I searched for the thickness of a film with (110) faces at which the density of states near the Fermi level of W (bcc) is 0.685 states/eV per atom, give or take 0.010 states/eV per atom, using revPBE in FLEUR. These calculations start from structures that had already been relaxed with PBEsol. Runs are possible at 4.5, 6.7, 8.9 and 11.2 Å and at no setting in between.

The run at 8.9 Å came first, with 0.711 states/eV per atom. Since the value was too high and a single run gives no direction, I tried 4.5 Å next and got 0.994 states/eV per atom.

Since the last step went the wrong way, I switched to 11.2 Å on the other side and got 0.685 states/eV per atom. With that, the target of 0.685 states/eV per atom is met within the tolerance, and the search is done.